Using r2SCAN in VASP 6.6.1, the electron affinity of 9 films with (0001) faces is calculated one candidate at a time until one lies within 0.10 eV of 3.62 eV.

Earlier calculations give the mean nearest-neighbour distance for every candidate, as shown in the following table.

| candidate | crystal structure | film | mean nearest-neighbour distance (Å) |
|---|---|---|---|
| In2O3(0001) | R-3c | 9.8 Å | 2.08 |
| La2O3(0001) | P-3m1 | 6.2 Å | 2.42 |
| LaOF(0001) | R-3m | 6.7 Å | 2.42 |
| Y2O3(0001) | P-3m1 | 11.6 Å | 2.27 |
| Na3Bi(0001) | P6_3/mmc | 4.8 Å | 3.09 |
| Si3N4(0001) | P6_3/m | 4.4 Å | 1.66 |
| Na3Sb(0001) | P6_3/mmc | 19.1 Å | 3.10 |
| Sr3CrN3(0001) | P6_3/m | 5.2 Å | 2.09 |
| Ga2O3(0001) | R-3c | 6.7 Å | 1.87 |

The choice is guided by earlier results for films with (0001) faces, in which a larger mean nearest-neighbour distance mostly coincides with a smaller electron affinity.

For the first candidate, La2O3(0001), the electron affinity comes out as 1.39 eV. Below the target, the search moves to a smaller mean nearest-neighbour distance and takes Si3N4(0001) (1.66 Å). This gives 4.34 eV. A linear estimate from the last two results places the target near a mean nearest-neighbour distance of 1.85 Å. The closest remaining candidate is Ga2O3(0001), at 1.87 Å, with 3.58 eV. With a result inside the tolerance, this is the crystal sought, found after three runs.